## Identification of a crystal with a specified density among crystals of space group Pnma

It is asked which of 13 crystals of space group Pnma has a density of 7.56 g/cm³, within 0.20 g/cm³. The density is calculated with PET-MAD-S 1.6 in UPET for one candidate at a time.

For all candidates the mean atomic mass is known in advance. The values are given in the following table.

```
candidate  mean atomic mass (u)
MgCuP                     39.61
ZrRuSi                    73.46
AlNi                      42.84
CoB                       34.87
ZrPb                     149.21
BaO2                      56.44
Al2Ru                     51.68
Al2SiO5                   20.26
CuPS                      42.19
ZrNiGe                    74.18
ZrVP                      57.71
Ca2In                     64.99
ScAlO3                    23.99
```

For crystals of space group Pnma, a higher mean atomic mass has mostly been found to go with a higher density in earlier results, and the choice of the next candidate is guided accordingly.

1. The search begins with Al2SiO5, and its density is found to be 3.24 g/cm³.
2. A crystal with a higher mean atomic mass is needed because the last value is too low. The choice falls on ZrRuSi (mean atomic mass 73.46 u), which gives 7.59 g/cm³.

This crystal is therefore the one that was sought, and the search ends.